Biaxial strain in the (001) plane and the in-plane stress of Ti4C3N (Pm-3m)

We search for the biaxial strain in the (001) plane that brings the in-plane stress of Ti4C3N (Pm-3m) to −4.842 GPa within 1.000 GPa, using PET-MAD-S 1.6 in UPET. We can run calculations only at -1.6, -0.8, +0.8 and +1.6 %.

At +1.6 %, the first run yields 8.468 GPa. The current result is too high, and more stretching needs more tensile stress. The search therefore tries +0.8 % next and obtains 4.421 GPa. The straight line through the two latest runs hits the target at about −1.03 %. We take −0.8 %, the nearest setting, and obtain −5.076 GPa. The result lies within the tolerance, which ends the search after three runs.